**Finding the pressure that gives Ga6AgIr (P-6m2) a chosen mean nearest-neighbour distance**

For Ga6AgIr (P-6m2), we look for the pressure that gives a mean nearest-neighbour distance of 2.5557 Å, to within 0.0020 Å. Each run is a PBEsol calculation in VASP 6.6.1. Only the settings 0, 2, 4 and 6 GPa are open to calculation, and no values in between can be tried.

Starting at 0 GPa, we find 2.5868 Å. So far the value is too high. Physics gives a clear hint here: pressure usually brings the atoms closer together. Following that hint, we move to 4 GPa and obtain 2.5567 Å. This result lies within the tolerance, which completes the search.